Calculations with HSE06@PBE in GPAW were used to establish the biaxial strain in the (100) plane at which B2SbAs (P-4m2) attained a band gap of 1.394 eV, with a tolerance of 0.010 eV. All crystal structures had been relaxed with PBEsol before these calculations. The grid of settings comprised 0, +1, +2 and +3 % only.

A first calculation was made at +3 % and gave 1.157 eV. The starting run was made at the end of the available range, and its value was too low. Only settings on one side were left, and +1 % was tried next. It gave 1.307 eV.

According to a linear estimate based on the last two runs, the target lay at about -0.2 %. The next run was therefore made at 0 %, giving 1.395 eV. The value was within the tolerance, and the search was complete after three runs.